The question is simple: for which biaxial strain in the (001) plane does the minimum direct gap of MgZnCd2Te4 (Cm) come to 0.927 eV, within a margin of 0.008 eV? Calculations with PBE in FLEUR supply the answer. The choice is limited, as the calculations can be carried out only at -2, -1, 0, +1 and +2 %.

The opening run is made at 0 % and returns 0.995 eV. So far the value is too high, and with a single run there is no telling which direction helps. At +2 %, the second run gives 0.841 eV. A straight line through the last two runs reaches the target at about +0.9 %. The nearest available setting is +1 %, which gives 0.927 eV. That is within the tolerance, so the search stops here.